Selection of a crystal by band gap from crystals of three elements

We sought, among 13 crystals of three elements, a crystal with a band gap of 0.87 eV to within 0.10 eV. Candidates were calculated one after another with PBE+D3 using Quantum ESPRESSO 7.5. These calculations were performed on structures relaxed earlier with PBEsol. The candidates and their previously known mean atomic mass are as follows.

| candidate | structure | mean atomic mass (u) |
|---|---|---|
| Ga2AsP | P-4m2 | 61.34 |
| InAgSn | Amm2 | 113.80 |
| Al2AsP | R3m | 39.96 |
| GaAlAs2 | P-4m2 | 61.64 |
| Mg2SiO4 | spinel | 20.10 |
| Si3GeC4 | Amm2 | 25.62 |
| SiPbSb2 | R3m | 119.70 |
| SiGeO4 | P-42_1m | 27.45 |
| SiGe5P8 | Pm | 45.64 |
| Ba2CuSe3 | P-6 | 95.85 |
| Al2AsP | P-4m2 | 39.96 |
| Hg6Te5Se | Cm | 160.04 |
| Hg5SeS4 | R3m | 121.02 |

Earlier results for crystals of three elements show that those with a higher mean atomic mass mostly have a smaller band gap. This trend was used to guide the choice among the candidates. The search started with Mg2SiO4, whose band gap comes out as 5.07 eV. Since the result is too high, Hg6Te5Se, whose mean atomic mass is higher at 160.04 u, was calculated next, giving 0.00 eV. Linear estimation from the two most recent results points to a mean atomic mass of about 136.03 u. Among the remaining crystals, Hg5SeS4, with 121.02 u, is closest and gave 0.00 eV. With the value below the target, the search moved to Ba2CuSe3, a crystal with a lower mean atomic mass (95.85 u), which gives 0.00 eV. As the result falls short of the target, we turned to a crystal with a lower mean atomic mass, namely GaAlAs2 (61.64 u), which yields 1.09 eV. With the target set at 0.87 eV, the search did not yield a matching crystal. The rule applied throughout, together with the results obtained, constrains the mean atomic mass of the wanted crystal to lie between 61.64 u and 95.85 u. None of the candidates not yet examined falls in this window, and the best approximation remains GaAlAs2, with 1.09 eV.